Finding the share of Bi replaced by Sb that gives GeSnBi4Te8 (Cm) a chosen formation energy

Let us ask at what share of Bi replaced by Sb the formation energy of GeSnBi4Te8 (Cm) equals −0.215 eV/atom, allowing a tolerance of 0.004 eV/atom. The answer comes from calculations with PBE+D3(BJ), made in Quantum ESPRESSO. We are restricted to the settings 0, 25, 50, 75 and 100 %, since these are the only ones for which calculations can be run.

We begin at 100 % and obtain −0.141 eV/atom. The first run used a setting at one end of the available range, and its value came out too high. Only the settings on one side of it therefore remain, and the next is 75 %, which gives −0.157 eV/atom. This is closer, but not yet close enough. Going further in the same direction, to 50 %, we obtain −0.174 eV/atom. Continuing in the same direction to 25 %, since the last step fell short, we find −0.194 eV/atom. The direction was right but the distance too small. The next run, at 0 %, gives −0.213 eV/atom. This is close enough to the target, and no further run is needed.